# A search of crystals of three elements by maximum zone-centre phonon frequency without LO shift

Among 10 crystals of three elements, I searched for one with a maximum zone-centre phonon frequency without LO shift of 257 cm⁻¹, within 20 cm⁻¹. The calculations used PBE in CP2K 2026.2, one candidate per run.

Here is the mean nearest-neighbour distance of each candidate, taken from earlier calculations.

| candidate | structure | mean nearest-neighbour distance (Å) |
|---|---|---|
| Ba4Sb2O | I4/mmm | 3.063 |
| PbTiO3 | R3m | 2.003 |
| LiPbN | P4_2/mmc | 2.162 |
| Al2SbAs | Pmn2_1 | 2.536 |
| ZrHfSe4 | P-4m2 | 2.693 |
| ZrCoAs | half-Heusler | 2.535 |
| GeSnO4 | P2_1/c | 1.958 |
| TiGeSe4 | Cmmm | 2.556 |
| HgPb3Se4 | R-3m | 3.047 |
| Ca4AlBi | P4mm | 3.237 |

Among crystals of three elements, a larger mean nearest-neighbour distance mostly goes with a lower maximum zone-centre phonon frequency without LO shift. That is what earlier results show. It guided my choice here.

Ba4Sb2O came first. Its maximum zone-centre phonon frequency without LO shift is 220 cm⁻¹. That is too low. So the next candidate has a smaller mean nearest-neighbour distance: HgPb3Se4, at 3.047 Å. It gives 143 cm⁻¹. The rule of thumb doesn't hold for HgPb3Se4. Its result moved away from the target, so mean nearest-neighbour distance is not the whole story. As the value lies below the target, ZrHfSe4 is selected, having a smaller mean nearest-neighbour distance of 2.693 Å. It gives 226 cm⁻¹. Joining the last two results with a straight line, the target falls at a mean nearest-neighbour distance of about 2.561 Å. Of the remaining crystals, TiGeSe4 is closest, at 2.556 Å. It gives 248 cm⁻¹. That matches the target of 257 cm⁻¹. The search ends with this crystal, after four runs.